Calculations with PET-OMat-S in UPET 0.3.1 were used to find the biaxial strain in the (100) plane at which ScAlN2 (P-4m2) has a volume per atom of 12.71 Å³, within 0.02 Å³. Only -0.75, 0, +0.75 and +1.5 % are available as settings for these runs.

First, a run at 0 % was made, giving 12.58 Å³. It is known that stretching a crystal usually gives it more volume. With the current value too low, the search was therefore moved to +0.75 %, where 12.71 Å³ was found. This lies within the tolerance, and the search was stopped after two runs.